The question is which of 12 crystals that contain hafnium has a mean nearest-neighbour distance of 2.251 Å, within 0.020 Å. The mean nearest-neighbour distance is calculated for one candidate at a time, with PBEsol in the unnamed plane-wave code. The table below lists the mean atomic mass of each candidate. These values are already known.

| candidate | mean atomic mass (u) |
|---|---|
| HfSi4C5 (I-4) | 35.09 |
| Hf2VWO8 (Cmmm) | 59.98 |
| HfTaMoC3 (P3m1) | 81.90 |
| Hf3Sn3P5N3 (P-6) | 77.75 |
| Hf2Nb2VC5 (R3m) | 65.38 |
| HfTaAlC (P-6m2) | 99.61 |
| HfTiSi4N8 (Pm) | 32.20 |
| HfNb2 (P-3m1) | 121.43 |
| HfTi2MoN4 (P4mm) | 53.28 |
| Hf6NbC4N3 (R3m) | 89.57 |
| Sr4Zr2HfTiO12 (P4/m) | 47.56 |
| BaSrZrHfO6 (F-43m) | 59.07 |

Earlier results for crystals that contain hafnium help here. In them, mean atomic mass and mean nearest-neighbour distance mostly increase together. The choice of candidate follows from this.

1. The search begins with Hf2VWO8, which gives 1.976 Å.
2. This result is too low. A crystal with a higher mean atomic mass is tried next. That is Hf6NbC4N3, with a mean atomic mass of 89.57 u. It gives 2.252 Å.

The result lies within the tolerance. So this is the crystal sought.